For Si5GeSnC5 (R3), the biaxial strain in the (0001) plane is sought that gives a mean nearest-neighbour distance of 1.9193 Å, with a tolerance of 0.0020 Å. All runs use MS2 in VASP 6.6.1. Calculations can be carried out at the following settings only: -2, -1, 0, +1 and +2 %.

An initial run at +2 % returns 1.9668 Å. The current result is too high. It is known that stretching a crystal usually moves its atoms apart, so the search moves to +1 %, where the value is 1.9552 Å. Drawing a straight line through the two latest results puts the target near -2.1 %, so the next run is at -2 %. It gives 1.9199 Å. The value is within the tolerance, which ends the search after three runs.